A sequence of runs with PBEsol in VASP is carried out to identify the strain along [001] under uniaxial stress at which the minimum direct gap of Al5Ga3As8 (Cm) equals 0.938 eV within 0.008 eV. The settings considered here are restricted to 0, +0.75, +1.5 and +2.25 %.

Starting at 0 %, the calculation gives 0.985 eV.

Since the result at the outermost setting already exceeded the target, only settings on one side were left. The calculation was then repeated with +0.75 %, which gave 0.937 eV.

This lies within the tolerance, and the search was concluded after two runs.